Task: find which of 8 crystals of space group Pm that contain nitrogen has a band gap of 2.623 eV, within 0.090 eV. The band gap is calculated for one candidate at a time, with PBE in SIESTA. The crystal structures were relaxed beforehand with PBEsol.

The search starts from the known mean atomic mass of each crystal, listed here.

```
candidate   mean atomic mass (u)
Si5PbN8                       33
Al2Ga4P3N3                    39
TiSiGeN4                      29
ZrSiGeN4                      35
Y3Sc2InN6                     46
AlGa7Sb2N6                    53
HfSiGeN4                      48
ZrSi5N8                       25
```

The choice follows a trend seen in earlier results. For crystals of space group Pm that contain nitrogen, those with a higher mean atomic mass mostly have a smaller band gap. We start with TiSiGeN4. Result: 1.865 eV. The value falls short. A crystal with a lower mean atomic mass should help. ZrSi5N8, at 25 u, gives 2.600 eV. This crystal fits the target 2.623 eV. The search ends here, after two runs.